The biaxial strain in the (100) plane at which SnSiO4 (Pmn2_1) attains a specified density

The aim is to find the biaxial strain in the (100) plane at which SnSiO4 (Pmn2_1) attains a density of 5.806 g/cm³ (tolerance 0.009 g/cm³). Calculations with LDA in SIESTA are used to answer this. Calculations are available only at the following settings: -0.75, 0, +0.75 and +1.5 %.

At +0.75 %, the initial calculation yields 5.865 g/cm³. At this stage the result is too high. It is known that stretching a crystal usually lowers its density. The search therefore moves to +1.5 %, where the value is 5.805 g/cm³.

This meets the target within the tolerance. The search concludes after two runs. An interpolation between the runs places the exact value of 5.806 g/cm³ at approximately +1.487 %.